Matching a target longitudinal speed of sound within a set of crystals that contain germanium

The task: find, among 15 crystals that contain germanium, one with a longitudinal speed of sound of 2.51 km/s, to within 0.10 km/s. Each candidate is calculated separately with PBEsol in the unnamed plane-wave code. Each candidate's volume per atom has been calculated before. The values are listed below.

```
candidate     structure  volume per atom (Å³)
Si3Ge3N8           R-3m                 9.115
ThOs2Ge2         I4/mmm                18.028
Ga4GeSb2Se        I-42m                26.102
Sc2GeO5            C2/c                12.588
Sc5GeTe4           I4/m                23.666
Ge8Te4SeS3         R-3m                22.588
Cu3AgGe4P4S4        R3m                19.111
Mg4SiGeSn2N8         P1                12.538
Mg2GeSnAs4          I-4                26.050
GeSn3Se2S6           P1                27.541
ZnGeAs2           I-42d                22.363
Ti3Ta3SiGe2       P-62m                15.751
Fe3Ge2            P-6m2                12.986
ZrTi3Ni4Ge4       P-43m                15.071
SiGe6O8           F-43m                15.842
```

We use a trend from earlier results. In crystals that contain germanium, the longitudinal speed of sound is mostly lower when the volume per atom is larger. We calculate Ge8Te4SeS3 first. It gives 4.57 km/s. Since the result is too high, we choose a crystal with a larger volume per atom. This is Ga4GeSb2Se, at 26.102 Å³. Its result is 4.19 km/s. The result is above the target. Next: a crystal with a larger volume per atom, namely GeSn3Se2S6 (27.541 Å³). Result: 2.52 km/s. So the search ends with this crystal, close enough to 2.51 km/s.